# Finding the biaxial strain in the (001) plane that gives TaAl3 (I4/mmm) a target maximum zone-centre phonon frequency without LO shift

The task is to find the biaxial strain in the (001) plane at which TaAl3 (I4/mmm) has a maximum zone-centre phonon frequency without LO shift of 346.3 cm⁻¹, to within 2.0 cm⁻¹. The calculations use HISS+SOC in the unnamed code. Keep in mind that runs are possible only at -1, 0, +1 and +2 %.

We start at 0 % and obtain 373.4 cm⁻¹. That is too high, and from a single run we cannot tell which way to go. A second run at +1 % gives 359.1 cm⁻¹. From the last two runs, a straight line suggests +1.9 %. We take the nearest available setting, +2 %, and obtain 345.2 cm⁻¹. This is close enough to 346.3 cm⁻¹, so the search is complete after three runs.